At which biaxial strain in the (0001) plane does the band gap of WS2 (P6_3/mmc) reach 1.37 eV, within 0.01 eV? Calculations with G0W0@LDA in ABINIT answer this. All structures come from an earlier relaxation with PBE+D3(BJ). Only the values -1.5, 0, +1.5 and +3 % can be sampled in the calculations.

A first run at +3 % yields 1.13 eV.

Run one used the outermost setting, and the value came out too low. The remaining settings are all on one side. The search moved to 0 %. This run gave 1.36 eV.

At 0 %, the value is 1.36 eV. This meets the target of 1.37 eV. The search took two runs.